We have 8 crystals that contain cobalt and want the one whose formation energy is -0.24 eV/atom, within 0.03 eV/atom. Each candidate gets its own PBEsol calculation in the unnamed code, one after another. Each candidate's mean nearest-neighbour distance is already known from earlier calculations, and the table below lists them:

```
candidate	structure	mean nearest-neighbour distance (Å)
MnCo2WP2	Pmn2_1	2.2592
Fe4Co4CN	P4/mmm	1.9871
CoCu2Mo	P4mm	2.4851
Fe3CoAuPd	Amm2	2.5339
MgGa6Co6	P6/mmm	2.4636
Nb3CoNi4Si4	Pm	2.3548
CoIr3W2	R-3m	2.5401
Ba2CoCu2SeSO2	Cmmm	2.3062
```

Among earlier results for crystals that contain cobalt, those with a larger mean nearest-neighbour distance mostly have a higher formation energy, so that is what guides the choice here.

The first calculation is for CoIr3W2, and the result is 0.14 eV/atom. The value lies above the target. A crystal with a smaller mean nearest-neighbour distance should help, so Nb3CoNi4Si4 (2.3548 Å) is next, giving -0.68 eV/atom. Following a straight line through the last two results lands at a mean nearest-neighbour distance near 2.4542 Å. MgGa6Co6, at 2.4636 Å, is the nearest remaining match, and it gives -0.24 eV/atom. So the search stops here, since this crystal is the one we were after, found after three runs.